**Finding a crystal with a target density among crystals that contain sulfur**

We screen 11 crystals that contain sulfur for a density of 2.510 g/cm³, allowing 0.200 g/cm³, with sequential PET-OMat-S calculations in UPET. The table below lists the mean atomic mass, which we know in advance for all candidates.

```
candidate	mean atomic mass (u)
VSn3S8 (R-3m)	55.30
TaNbS5 (Amm2)	62.02
CdHg5S6 (Pm)	108.98
Sn4PbTe2S3 (R3m)	103.34
MgS (P6_3mc)	28.18
HgPbSeS (P4/mmm)	129.71
ZnHgS2 (R3m)	82.52
KScTeS (R3m)	60.93
Zn2Pb2SeS3 (P3m1)	90.04
CdBi2S4 (I-42d)	94.09
Zn3SeS2 (P31m)	56.54
```

In earlier results for crystals that contain sulfur, crystals with a higher mean atomic mass mostly show a higher density. The search relies on this trend.

The search begins with HgPbSeS, which yields 8.305 g/cm³. A lower mean atomic mass should lower the result, so we calculate VSn3S8, with 55.30 u, and find 3.929 g/cm³. From a straight line through the two most recent results, the target corresponds to a mean atomic mass of about 31.17 u. The closest remaining crystal is MgS (28.18 u), with a result of 2.026 g/cm³. The results to date and the search rule narrow the mean atomic mass of the wanted crystal to the range from 28.18 u to 55.30 u. No candidate that we have not yet tried falls within it, so the search stops after three runs. The closest value comes from MgS, at 2.026 g/cm³.